## A crystal with a prescribed mean nearest-neighbour distance from among crystals of space group P-1

Which of 11 crystals of space group P-1 reaches a mean nearest-neighbour distance of 1.2986 Å, within 0.0500 Å? To answer this, I computed the mean nearest-neighbour distance of one candidate at a time with PET-MAD-S 1.6+D3(BJ) in UPET. The table below gives the known mean atomic mass of every candidate.

| candidate | mean atomic mass (u) |
|---|---|
| V2GaBiO8 | 42 |
| ZrHfCl8 | 55 |
| H5C4SNO4 | 11 |
| YScN2 | 40 |
| NaH4C3N3O4 | 11 |
| La4LuSc3O12 | 53 |
| H6Se4C13 | 21 |
| V2O5 | 26 |
| SnH22C16Br6N2F2 | 18 |
| Al2SiO5 | 20 |
| Re3S4Cl | 90 |

Earlier results for crystals of space group P-1 show that those with a higher mean atomic mass mostly have a larger mean nearest-neighbour distance. I used this trend to guide the choice of candidates.

I began with V2GaBiO8 and found a mean nearest-neighbour distance of 1.8064 Å.

Since the result is above the target, the next candidate was SnH22C16Br6N2F2, with a lower mean atomic mass of 18 u. This gave 1.3271 Å.

I find that SnH22C16Br6N2F2 satisfies the target with 1.3271 Å, reached after two runs in total.